Which biaxial strain in the (110) plane gives GaIn3Se4 (I422) a density of 5.97 g/cm³, within 0.02 g/cm³? Runs with PBEsol in VASP 6.6.1 settle the question. Calculations are available only at the following settings: -2.4, -1.2, 0, +1.2 and +2.4 %.

Starting at +2.4 %, the value comes out as 5.79 g/cm³.

The value so far is too low. Since stretching a crystal usually lowers its density, the next run uses 0 %, which gives 5.97 g/cm³.

At 0 %, the result of 5.97 g/cm³ meets the target. In all, two runs were made.